Adjustment of strain along [1-100] under uniaxial stress toward a set density for CrN (P6_3/mmc)

The target was a density of 6.886 g/cm³ for CrN (P6_3/mmc), within 0.008 g/cm³, reached by varying the strain along [1-100] under uniaxial stress. The calculations used r2SCAN in VASP. Runs were possible only at -3, -2, -1 and 0 %.

Run 1 was made at -2 % and gave 6.907 g/cm³. It is known that stretching a crystal usually lowers its density. Because the current value was too high, 0 % was chosen next. It gave 6.827 g/cm³.

The runs at -2 % and 0 % fell on either side of the target. A run at -1 %, between the two, gave 6.867 g/cm³. The search ended without a match. Neighbouring settings -2 % and -1 % bracketed 6.886 g/cm³, yet both missed the tolerance. -1 % came nearest with 6.867 g/cm³, and a straight line between the two results crossed the target near -1.5 %.